The target is a uniaxial stress of −4.2 GPa ± 0.4 GPa for Zr2SiGeO8 (I-4). The required strain along [100] under uniaxial stress is found from PET-OMat-S runs in UPET. Calculations are available only at -1.6, -0.8, +0.8 and +1.6 %.

Starting at +0.8 % gives 2.2 GPa. The value is too high. Since more stretching needs more tensile stress, the next setting is −0.8 %, which gives −2.2 GPa.

A straight line through the last two runs reaches the target at about −1.53 %. The nearest available setting, −1.6 %, gives −4.4 GPa. This is within tolerance of the target, and no further runs are needed.